We determine the strain along [100] under uniaxial stress at which W2Mo (Fmmm) has a uniaxial stress of 10.6 GPa. The tolerance is 1.0 GPa. Calculations use PBE as implemented in VASP. Calculations are available only at -3, -1.5, +1.5 and +3 %.

We begin with -3 %, which gives -12.7 GPa.

The result to date is too low. The next step follows from the fact that more stretching needs more tensile stress. Setting +1.5 % gives 5.5 GPa.

A linear estimate places the target near +2.8 %. The closest available setting is +3 %. The run gives 10.4 GPa.

This is within the tolerance, so no further run is needed.